The task is to find the biaxial strain in the (0001) plane at which the volume per atom of GaAuTeSe (R3m) reaches 26.974 Å³, within 0.030 Å³. PBEsol calculations in VASP provide the answer. We can run calculations only at -0.5, 0, +0.5 and +1 %.

The search begins at 0 %, which gives 27.130 Å³. The current result is too high, and stretching a crystal usually gives it more volume. The search therefore tries -0.5 % next and obtains 26.962 Å³. That result meets the tolerance, and the search ends after two runs.